## Which of the crystals of space group C2/m that contain tin has the Debye temperature we are after?

The task is to find which of 9 crystals of space group C2/m that contain tin has a Debye temperature of 341.26 K, within 20.00 K. We shall calculate the Debye temperature with MACE-MPA-0 in MACE, taking one candidate after another. Before we start, here is the mean atomic mass of each candidate, which is known in advance.

| candidate | mean atomic mass (u) |
|---|---|
| CuAu3Sn4 | 141.16 |
| WGeSn | 125.06 |
| Sc2Sn2O7 | 39.94 |
| Hf4SnO10 | 66.18 |
| Y4Hf2TiSnO14 | 50.14 |
| Al2Ga2SnO8 | 33.85 |
| Mg4HfSnO8 | 37.32 |
| Sn3Pb4Te7 | 148.44 |
| Sr4TiSnO8 | 46.07 |

Among crystals of space group C2/m that contain tin, a higher mean atomic mass has mostly gone with a lower Debye temperature in earlier results, and this helps us decide what to try next.

We begin with Hf4SnO10, which gives a Debye temperature of 490.94 K. The result is above the target, so the next candidate should have a higher mean atomic mass. We choose WGeSn, with 125.06 u, and get 333.60 K. We have found it: WGeSn gives 333.60 K after two runs.